**Finding the pressure that gives Ge2As2Te5 (P-3m1) a wanted minimum direct gap**

For Ge2As2Te5 (P-3m1), we look for the pressure that brings the minimum direct gap to 0.19 eV, within 0.01 eV. Each setting is calculated with rev-vdW-DF2, using VASP. Only the following settings can be run: 0, 0.5, 1 and 2 GPa.

We start at 1 GPa and obtain 0.28 eV. That is higher than wanted, but from one run the direction is unclear. A run at 0 GPa gives 0.42 eV. A linear estimate through the two latest runs points to about 1.64 GPa. Taking the nearest setting, 2 GPa, we obtain 0.19 eV. With this, the target 0.19 eV is met within the tolerance. The search is complete.